Here, 8 crystals that contain nickel are candidates, and the task is to find one whose Young's modulus is 152 GPa, within 5 GPa. Young's modulus is calculated for each in turn with SevenNet-0 in SevenNet.

For the candidates, earlier calculations provide the formation energy listed here.

```
candidate   structure  formation energy (eV/atom)
CrNi4            I4/m                       -0.07
CoNiPt           P3m1                        0.05
NiSi2        fluorite                       -0.37
Mg2Ni3N          R-3m                        0.07
CoNiCuRh           C2                        0.10
CoNiCu4Sn2       C2/m                       -0.02
Ni3PdGe4           Pm                       -0.34
CoNi2Ge6       I4/mmm                       -0.21
```

Among crystals that contain nickel, a higher formation energy has mostly gone with a higher Young's modulus in earlier results. The search uses this as a guide.

1. Starting with CoNiCu4Sn2, the Young's modulus comes out as 83 GPa.
2. Too low. Next comes CoNiCuRh, whose formation energy is higher at 0.10 eV/atom, and it gives 164 GPa.
3. From a linear estimate through the last two results, the target lies near a formation energy of 0.08 eV/atom. The closest remaining candidate is Mg2Ni3N, at 0.07 eV/atom, giving 151 GPa.

That value lies within the tolerance, and the search among crystals ends here after three runs.